The task is to find, among 11 crystals that contain iron, one with a longitudinal speed of sound of 6.66 km/s, to within 0.07 km/s. Each candidate is calculated separately with MACE-MPA-0 in MACE 0.3.16. Values of the volume per atom for all candidates, known from earlier calculations, are given here.

| candidate | structure | volume per atom (Å³) |
|---|---|---|
| MnFeCo3Pd3 | P2/m | 13.3 |
| FeCo4CuS8 | F-43m | 14.6 |
| Sc2Zn4FeGe2 | I4/mmm | 17.4 |
| FePd3 | C2/m | 14.8 |
| FeCo4 | I4/mmm | 11.2 |
| Fe2Co2N | P4/mmm | 10.5 |
| Ta4Fe4Bi3Sb | P-43m | 17.7 |
| MgFeS2O8 | Amm2 | 12.0 |
| Cr4FeRu3N2 | I4/mmm | 10.9 |
| Fe5Ni4 | I4/mmm | 11.6 |
| FeCo2Ni | Pmm2 | 11.2 |

Within crystals that contain iron, the longitudinal speed of sound has mostly been lower where the volume per atom is larger, according to earlier results. This rule, limited to crystals that contain iron, steers the choice of candidates.

First calculated is FePd3, and the result is 4.84 km/s.

The value is too low. A smaller volume per atom should help, so Fe2Co2N (10.5 Å³) is next. Its result is 6.63 km/s.

This crystal is the one that was looked for, so the search ends here.